Finding the strain along [0001] under uniaxial stress at which Cu2AgPt (R-3m) reaches a given density

Consider Cu2AgPt (R-3m). Calculations with PET-OMAD-S in UPET 0.3.1 are used to find the strain along [0001] under uniaxial stress at which its density equals 13.031 g/cm³, to within 0.009 g/cm³. The setting cannot be varied freely here, because results can be obtained at -1.6, -0.8, 0, +0.8 and +1.6 % and at no other values.

Starting at 0 %, we find 12.984 g/cm³. So far the value is too low. Since stretching a crystal usually lowers its density, the next setting should lie on the side that corrects this, and we therefore try -0.8 %, which gives 13.030 g/cm³. The result lies within the tolerance, and the search for 13.031 g/cm³ is complete after two runs.